Calculations with r2SCAN in the unnamed code, carried out for one candidate at a time, are used to find which of 11 crystals of space group I-4m2 has a minimum direct gap of 3.017 eV within 0.100 eV.

The table below lists the volume per atom of each candidate, taken from earlier calculations.

```
candidate   volume per atom (Å³)
Cd5TeSe2S2                 28.56
ScGeSe2I                   30.40
MgZn4Te5                   29.57
ZrHfTi2O8                  12.22
LaNbSiGeO8                 12.24
Ga3In2P5                   22.35
Y2CuPSe2                   28.15
Li2MgZrO4                   9.91
AlGa4P5                    20.32
TiGeO4                     10.97
GaIn4As2P3                 25.67
```

In earlier work on crystals of space group I-4m2, crystals with a larger volume per atom were mostly found to have a smaller minimum direct gap. The search uses this tendency to select candidates. The initial calculation, for GaIn4As2P3, yields 0.690 eV. This is too low, so a crystal with a smaller volume per atom is taken next: Li2MgZrO4, whose volume per atom is 9.91 Å³. It gives 3.869 eV. The last two results, taken on a straight line, point to a volume per atom of about 14.13 Å³. The closest remaining crystal, LaNbSiGeO8 with 12.24 Å³, gives 2.987 eV. The result matches the target of 3.017 eV within the tolerance, so this is the crystal that was looked for.